The task is to find, among 10 crystals that contain phosphorus, one with an effective electron mass of 0.347 mₑ within 0.010 mₑ. The effective electron mass is calculated with PBE+D3 in CP2K 2026.2, candidate by candidate. Before these calculations, all structures had been relaxed with PBEsol.

Earlier calculations give the following minimum direct gap for the candidates:

| candidate | structure | minimum direct gap (eV) |
|---|---|---|
| Ag5PS4Cl2 | Amm2 | 1.615 |
| BP | wurtzite | 2.776 |
| GaIn5As2P4 | P1 | 0.443 |
| Al5In2P7 | I-4m2 | 1.488 |
| Si2P2O | Cmc2_1 | 1.599 |
| InP | zinc blende | 0.650 |
| BaLiGaP2 | I-4m2 | 0.435 |
| CaCd2P2 | P-3m1 | 0.953 |
| Al5As4P | R3m | 2.076 |
| AlIn5P6 | Cm | 0.990 |

The choice is guided by earlier results for crystals that contain phosphorus: there, a larger minimum direct gap mostly means a larger effective electron mass.

AlIn5P6 comes first and gives 0.082 mₑ. Too low. We move to a larger minimum direct gap and take Al5As4P (2.076 eV), which gives 0.327 mₑ. This is too low, so next is a crystal with a larger minimum direct gap: BP, with 2.776 eV. It gives 0.348 mₑ. This crystal fits the target within tolerance, so the search stops here.